The question addressed by these LDA calculations in CP2K 2026.2 is at which biaxial strain in the (001) plane the strain normal to the plane of Cd2Hg2Te2SeS (Pmm2) equals -1.2 %, within a tolerance of 0.2 %. Runs can be performed at -1, -0.5, +0.5 and +1 %, and at no settings in between.

A first calculation at -0.5 % returns 0.7 %. At this point the result is too high. It is known that a crystal that is stretched in a plane usually gets thinner across it. This points the search toward +0.5 %, where the value is -0.7 %. From the last two runs, a linear estimate puts the target at about +0.86 %. The closest setting available is +1 %, and there the result is -1.5 %. Both neighbouring settings, +0.5 % and +1 %, miss the tolerance, although the target of -1.2 % lies between their results. The search therefore reports +1 % as the closest, with -1.5 %. Interpolating linearly between the two results gives an estimate of about +0.81 %.